### Searching crystals that contain zirconium for a crystal with the wanted mean nearest-neighbour distance

I search 14 crystals that contain zirconium for a mean nearest-neighbour distance of 2.178 Å, within 0.030 Å. Each candidate gets its own SevenNet-0 calculation in SevenNet. The table below lists the mean atomic mass of each candidate, which is already known.

| candidate | structure | mean atomic mass (u) |
|---|---|---|
| ZrHfNbN3 | Imm2 | 67 |
| ZrTi3O8 | Pm | 30 |
| Sr2ZrGeS6 | P-3m1 | 53 |
| ZrTi2NbN4 | P4/mmm | 42 |
| ZrHfC2 | P4/mmm | 73 |
| ZrHfRe2Si2 | Pm | 116 |
| Zr2TeC | P6_3/mmc | 81 |
| Sr2Zr2S3O3 | Pmmm | 50 |
| ZrTaMo | Cmmm | 123 |
| Sr2ZrTaO6 | I4/m | 54 |
| ZrHfCo4Si4 | C2/m | 62 |
| Ba2ZrHfSO5 | Imma | 66 |
| K2La2ZrSn3O12 | I4mm | 50 |
| ZrHfGe2O8 | Cm | 45 |

Earlier results for crystals that contain zirconium show that those with a higher mean atomic mass mostly have a larger mean nearest-neighbour distance, and I use that to guide the choice. The first candidate is Ba2ZrHfSO5, with a mean nearest-neighbour distance of 2.299 Å. That is too high, so I take a crystal with a lower mean atomic mass next: Sr2ZrTaO6, whose mean atomic mass is 54 u. It gives 2.168 Å. This lies within the tolerance, so the search ends with this crystal after two runs.